Strain along [100] under uniaxial stress required for a target volume per atom in SrZn2N2 (P2/m)

Calculations with PBEsol in GPAW 26.7.0 determine the strain along [100] under uniaxial stress at which SrZn2N2 (P2/m) has a volume per atom of 14.46 Å³, to within 0.01 Å³. Runs are available only at -1.6, -0.8, 0, +0.8 and +1.6 %.

At 0 % the result is 14.50 Å³. The last result was too high. Given that stretching a crystal usually gives it more volume, -0.8 % is chosen next. It yields 14.46 Å³. This meets the target. Result: -0.8 %, 14.46 Å³, after two runs.